The question is which of 14 crystals that contain antimony reaches a band gap of 0.97 eV, to within 0.10 eV. Each candidate is calculated separately with SCAN, using VASP 6.6.1. The mean atomic mass is known for all candidates and is given below.

```
candidate      structure  mean atomic mass (u)
TaSbO5              Amm2                    55
LiSbO3               R-3                    35
Mg2TaSb3O12         Cmm2                    44
GaAlSb2            P-4m2                    85
GaInSb2            P-4m2                   107
Zn2PbSbP            P4mm                    98
Al3SbAs2            P3m1                    59
AlSbAsN             P3m1                    59
LaZnSbO           P4/nmm                    86
Al2Ga2SbAs3         Cmm2                    67
Sb2SeO2           I4/mmm                    71
Al2GaIn5Sb2P6         Pm                    70
Al2SbAs             P3m1                    63
CoSb3               Im-3                   106
```

For crystals that contain antimony, earlier results give a useful rule: when the mean atomic mass is higher, the band gap is mostly smaller. The choice below follows this rule.

The first candidate is Sb2SeO2. Its band gap comes out as 0.25 eV. Too low. Following the rule of thumb, we pick TaSbO5, with a lower mean atomic mass of 55 u. The result is 1.88 eV. Linear estimate: a mean atomic mass of about 64 u. Nearest candidate left: Al2SbAs, with 63 u. Result: 0.67 eV. To raise the result, we choose a lower mean atomic mass. The candidate Al3SbAs2 (59 u) gives 0.98 eV. This matches the target of 0.97 eV within the tolerance, so this crystal is the one we are looking for.